At which biaxial strain in the (001) plane does the volume per atom of AlBN2 (Pm) come to 9.684 Å³, to within 0.020 Å³? This question is addressed through rev-vdW-DF2 calculations carried out in VASP. It should be noted that results can be obtained only at -1.2, 0, +1.2 and +2.4 %.

The initial run was made at 0 % and produced 9.534 Å³.

It is established that stretching a crystal usually gives it more volume. Given that the value so far is too low, the next setting to examine is +1.2 %, and its result is 9.693 Å³. The result is within the tolerance, so no further runs are required.